**Finding the strain along [110] under uniaxial stress at which ZnTe (zinc blende) reaches a target density**

At which strain along [110] under uniaxial stress does the density of ZnTe (zinc blende) reach 5.514 g/cm³, within 0.006 g/cm³? This question is answered by calculations with PBE in the unnamed code. Only the settings -4.5, -3, -1.5 and 0 % can be used in the calculations.

The run at 0 % serves as a starting point and gives 5.433 g/cm³. It is known that stretching a crystal usually lowers its density. With the present value too low, the search therefore continues with -3 %, and the result is 5.512 g/cm³. The result falls within the tolerance, and the search stops after two runs.